The task is to find which of 13 crystals that contain aluminium has an elastic constant C13 of 106.0 GPa, within 4.0 GPa. The elastic constant C13 is calculated for one candidate at a time with PBEsol in Quantum ESPRESSO.

Values of formation energy for the candidates, as obtained in earlier calculations, are collected below.

| candidate | structure | formation energy (eV/atom) |
|---|---|---|
| AlN | wurtzite | −1.50 |
| AlB2SbP2 | P3m1 | 0.01 |
| Al2AsP | I-42d | −0.51 |
| Al4Sb3As | R3m | −0.18 |
| AlB2SbP2 | I-4m2 | −0.02 |
| AlGaBiP | P3m1 | −0.11 |
| ScAlN2 | P4/mmm | −1.57 |
| AlAgTe2 | P-4m2 | −0.25 |
| Al4Sb3As | I-42m | −0.19 |
| ScAl2InN4 | P4mm | −1.04 |
| Al4InN5 | R-3m | −0.99 |
| AlGa3In2N6 | P31m | −0.53 |
| Al4Sb3As | P3m1 | −0.17 |

Within crystals that contain aluminium, earlier results associate a higher formation energy mostly with a lower elastic constant C13, which guides the choice.

The first calculation, for Al4Sb3As (P3m1), gives 28.9 GPa.

As the result lies below the target, AlN is chosen next for its lower formation energy of −1.50 eV/atom. It yields 107.2 GPa.

With this result the target of 106.0 GPa is met within the tolerance, and the search among the crystals ends here.